## Mean nearest-neighbour distance of LiBiO3 (R-3c) as a function of pressure

To locate the pressure that brings the mean nearest-neighbour distance of LiBiO3 (R-3c) to 1.9037 Å (tolerance 0.0020 Å), we carried out a series of revTPSS calculations with VASP. Calculations are available only at the following settings: 0, 2.5, 5 and 7.5 GPa.

The first run, at 2.5 GPa, gives 1.9347 Å.

It is known that pressure usually brings the atoms closer together. As the value so far was too high, the search moved to 7.5 GPa, where the result was 1.9040 Å. This agrees with the target of 1.9037 Å within the tolerance, and the search ends after two runs.